This search looked for the biaxial strain in the (0001) plane at which NbVSiC (R3m) had a Fermi velocity of 3.307 ×10⁵ m/s, within 0.006 ×10⁵ m/s. All runs used PBE in VASP. Runs could be carried out only at -1.5, -1, -0.5 and 0 %.

The first run, at 0 %, gave 3.437 ×10⁵ m/s. The first result, obtained at the end of the available range, was too high. Only one direction was left to search, and -0.5 % was tried next. It gave 3.394 ×10⁵ m/s. Drawing a straight line through the last two results gave about -1.51 % for the target. The run at -1.5 %, the nearest possible setting, gave 3.307 ×10⁵ m/s. That result was close enough to 3.307 ×10⁵ m/s, so the search stopped after three runs.

All runs made so far are collected in the following table in the order they were carried out.

| strain (%) | mean Fermi velocity (×10⁵ m/s) |
|---|---|
| 0 | 3.437 |
| -0.5 | 3.394 |
| -1.5 | 3.307 |